## Biaxial strain in the (001) plane as a route to a target volume per atom in ZrHf4N5 (Immm)

Calculations with r2SCAN in VASP are used to find the biaxial strain in the (001) plane at which ZrHf4N5 (Immm) has a volume per atom of 11.67 Å³. A deviation of up to 0.01 Å³ is accepted. The available settings are 0, +0.5, +1 and +1.5 %, and no others can be run.

Starting at 0 %, the calculation gives 11.60 Å³. The current result is too low, and stretching a crystal usually gives it more volume. The search therefore continues with +0.5 %, which gives 11.67 Å³. This is within the tolerance, and the search ends after two runs.